Finding the pressure that gives ScTaPb2O6 (P4/mmm) the wanted lattice parameter c

The task is to find the pressure at which the lattice parameter c of ScTaPb2O6 (P4/mmm) reaches 7.9632 Å, within 0.0100 Å. We answer this with r2SCAN calculations in VASP 6.6.1. The settings we are able to run are 0, 4, 8 and 16 GPa, and no others.

At 0 GPa, our first calculation gives 8.1969 Å. We know that pressure usually shortens the lattice parameters. With the current value too high, that points towards 4 GPa, and the run there gives 8.1299 Å. A straight line through the last two runs reaches the target at about 14.0 GPa. The nearest setting available is 16 GPa, which gives 7.9671 Å. That falls within the tolerance, so the search is finished.